Using the unnamed code with r2SCAN, candidates from 10 crystals that contain tantalum are calculated one by one until one has a volume per atom of 14.32 Å³ within 0.20 Å³. Listed below: the known mean atomic mass of all candidates.

```
candidate,mean atomic mass (u)
HfTi2TaO8 (Pm),48.6
Ba5Ta2Nb2O15 (P-3m1),61.4
Ba3Sr2Ta2Nb2O15 (P3m1),57.3
TaGaO4 (C2/m),52.4
Ta3WMo2 (P4/mmm),153.1
SrCaTa2O6 (I-42m),58.6
Ta3Au (Pm-3n),185.0
HfTaN2 (P-6m2),96.9
TaW2Mo (P4mm),161.1
Zr2Ta2CN (P3m1),95.1
```

For crystals that contain tantalum, a higher mean atomic mass has mostly gone with a larger volume per atom in earlier results. The choice is guided by that.

A first calculation, for Zr2Ta2CN, returns 14.99 Å³. That is too high, so a crystal with a lower mean atomic mass is next: Ba5Ta2Nb2O15, whose mean atomic mass is 61.4 u. It gives 14.39 Å³. That matches the target of 14.32 Å³, so this is the crystal the search was looking for. Total: two runs.